### Target minimum direct gap of SiGeO4 (Cmmm): determination of the strain along [001] under uniaxial stress

At which strain along [001] under uniaxial stress does the minimum direct gap of SiGeO4 (Cmmm) reach 2.794 eV, within 0.020 eV? Calculations with WC in ABINIT answer this. Before these calculations, each structure was relaxed with PBE. Runs can be performed at -1.5, 0, +1.5 and +3 % and at no other setting.

The search begins at +1.5 %, giving 2.465 eV. The value is too low. With only one run, the direction is unknown, so 0 % is tried next and gives 2.622 eV. A straight line through the last two runs reaches the target at about -1.6 %. The nearest available setting, -1.5 %, gives 2.783 eV. With 2.783 eV at -1.5 %, the target is reached after three runs.